### Pressure needed to reach a target lattice parameter c in RuP2 (Pnnm)

We look for the pressure at which the lattice parameter c of RuP2 (Pnnm) equals 2.81 Å, allowing a tolerance of 0.01 Å. The answer comes from calculations with PBEsol in VASP 6.6.1. Calculations are available only at the following settings: 0, 4, 8 and 12 GPa.

We begin at 0 GPa, where the calculation gives 2.86 Å.

The value so far is too high. Since pressure usually shortens the lattice parameters, the next setting to try is 8 GPa, which gives 2.81 Å. This meets the target within the tolerance, and the search stops after two runs.